### On the share of N replaced by As required for a given lattice parameter a of AlN (wurtzite)

To find the share of N replaced by As at which AlN (wurtzite) has a lattice parameter a of 3.825 Å (within 0.040 Å), I ran a series of PET-OMAD-S calculations in UPET 0.3.1. The available settings are limited to 0, 16.7, 50, 83.3 and 100 %, so the answer has to be taken from among these.

At 0 %, the calculation gives 3.114 Å. With the first run at the end of the available range giving a value that is too low, all remaining settings lie on one side of it. Of these, 16.7 % is tried next and gives 3.262 Å.

Linearly, the target would be reached at about 80 %. The nearest setting available is 83.3 %, and it yields 3.843 Å. That is close enough to the target of 3.825 Å, and the search concludes after three runs.

All of the runs discussed so far are collected in the following table, in the sequence in which they were performed.

| share replaced (%) | a (Å) |
|---|---|
| 0 | 3.114 |
| 16.7 | 3.262 |
| 83.3 | 3.843 |